### Finding the right pressure for a target minimum direct gap in LaLuAl2O6 (P-3m1)

For LaLuAl2O6 (P-3m1), I searched for the pressure that sets its minimum direct gap to 3.987 eV, within 0.002 eV, using rev-vdW-DF2 in CP2K 2026.2. The structures themselves come from an earlier relaxation with r2SCAN. I could only run the calculations at 0, 3, 6, 9 and 12 GPa, so the answer has to come from those settings.

I began with 0 GPa, which gives 3.731 eV. Because I had started at an extreme setting and fallen short, there was only one direction left to go. I moved to 6 GPa and obtained 3.909 eV. By a straight line through the last two points, the target should lie around 8.6 GPa. At 9 GPa, the nearest setting, the result is 3.986 eV. That meets the target: at 9 GPa, the value is 3.986 eV, after three runs in total.